The question was at which share of Pd replaced by Cu the volume per atom of Pd (fcc) reached 13.9 Å³, within 0.2 Å³. It was answered with PBEsol calculations in VASP 6.6.1. Runs were available for 0, 25, 50, 75 and 100 %, and only for these.

At 0 %, the starting point, the result was 14.5 Å³. The first run used a setting at one end of the range and gave a value that was too high. The search therefore moved to the only side left and tried 50 %, which gave 13.0 Å³. From the last two runs, a linear estimate placed the target near 20 %. Since 25 % was the closest available setting, it was used, giving 13.8 Å³. This lay close enough to 13.9 Å³, and the search was ended after three runs.